Calculations with SevenNet-l3i5+D3(BJ), performed in SevenNet, are used to find the pressure that brings the volume per atom of AlInO3 (C2/m) to 11.81 Å³ within 0.02 Å³. Only the settings 0, 2, 4 and 6 GPa could be sampled in the runs.

The search is started at 0 GPa, which yields 11.97 Å³.

Because pressure lowers the volume per atom, and the current value is too high, the search was moved to 2 GPa. There, 11.81 Å³ was obtained. This is within the tolerance of the target, 11.81 Å³, and the search was ended after two runs.